# Finding the strain along [001] under uniaxial stress at which Zn5TeSe2S2 (I-4m2) reaches a target minimum direct gap

The aim is the strain along [001] under uniaxial stress that brings the minimum direct gap of Zn5TeSe2S2 (I-4m2) to 1.044 eV, within 0.007 eV. Calculations with LDA in CP2K 2026.2 answer this. The accessible settings are limited to 0, +1, +2 and +3 %.

A first run at +3 % gives 0.943 eV.
With the first run at an end of the range and its value too low, the remaining candidates all lie on one side. +2 % comes next and yields 0.994 eV.
A linear estimate from the last two runs puts the target at about +1.0 %. The nearest setting available is +1 %, which gives 1.043 eV.
The target of 1.044 eV is thus met within tolerance, after three runs.

For reference, the complete sequence of runs is tabulated below.

| strain (%) | minimum direct gap (eV) |
|---|---|
| 3 | 0.943 |
| 2 | 0.994 |
| 1 | 1.043 |